This memo describes a search for the pressure at which LiAgSi2B2 (P-3m1) has a lattice parameter a of 3.4209 Å, with a tolerance of 0.0020 Å. The calculations use PBE in VASP. Calculations are available only at the following settings: 0, 1.5, 3, 4.5 and 6 GPa.

An initial run is made at 0 GPa and gives 3.4319 Å. The value so far is too high. Since pressure usually shortens the lattice parameters, the next run uses 3 GPa, which gives 3.4092 Å.

A straight line through the last two runs reaches the target at about 1.5 GPa. The nearest available setting is 1.5 GPa, which gives 3.4202 Å. The result agrees with the target of 3.4209 Å within the tolerance, so no further runs are needed.